Our task is to find a crystal. It should have an electron affinity of 3.24 eV, within 0.05 eV. The candidates are 11 films with (11-20) faces, and we calculate them one by one with PBE in SIESTA 5.4.2. Keep in mind how the structures were prepared. They were relaxed earlier with PBEsol.

Earlier calculations give the band gap of each candidate. The table below lists these values.

| candidate | crystal structure | film | band gap (eV) |
|---|---|---|---|
| Ga3SbAsP(11-20) | P3m1 | 6.1 Å | 0.24 |
| GeSn(11-20) | P3m1 | 4.3 Å, H-capped | 1.68 |
| GaInSbN(11-20) | R3m | 3.9 Å | 1.57 |
| Cd3HgTe3Se(11-20) | R3m | 11.3 Å | 1.23 |
| Ga4InAs2P3(11-20) | R3m | 4.0 Å | 1.78 |
| GaIn2Sb3(11-20) | P3m1 | 9.0 Å | 0.77 |
| Zn3Hg2SeS4(11-20) | R3m | 4.0 Å | 2.50 |
| Mg2Zn2CdS5(11-20) | R3m | 3.9 Å | 2.82 |
| LiTaO3(11-20) | R3c | 5.1 Å | 3.88 |
| AlInCdO4(11-20) | R3m | 8.3 Å | 1.27 |
| MnCdTe2(11-20) | P3m1 | 6.8 Å | 0.45 |

For films with (11-20) faces, a larger band gap mostly goes with a smaller electron affinity. Earlier results show this. It helps us pick the next candidate.

The search starts at LiTaO3(11-20). There the electron affinity is 2.35 eV.

This result is too low. So we pick a crystal with a smaller band gap. We choose Zn3Hg2SeS4(11-20), whose band gap is 2.50 eV. It gives 3.38 eV.

A linear estimate from the last two results places the target near a band gap of 2.69 eV. The closest remaining candidate is Mg2Zn2CdS5(11-20), at 2.82 eV, giving 3.23 eV.

Here we have found the crystal we were looking for. No more candidates need checking.